The question is at which biaxial strain in the (0001) plane the maximum zone-centre phonon frequency without LO shift of AlP (wurtzite) reaches 420.4 cm⁻¹, within 2.0 cm⁻¹. We answer it with PBEsol calculations in VASP. The available runs are at -1, 0, +1 and +2 % only.

The first run, at 0 %, gives 432.8 cm⁻¹. This is above the target, and one run is not enough to know which way to move. At -1 % the result is 441.2 cm⁻¹. We stepped the wrong way, so we turn around to +1 %. The result is 423.7 cm⁻¹. We moved toward the target but not far enough. The next run, at +2 %, gives 415.3 cm⁻¹. +1 % and +2 % are neighbouring settings, and the target of 420.4 cm⁻¹ lies between their results. Neither result is within the tolerance, though. The closer one is +1 %, at 423.7 cm⁻¹. A straight line between the two results reaches 420.4 cm⁻¹ at about +1.4 %.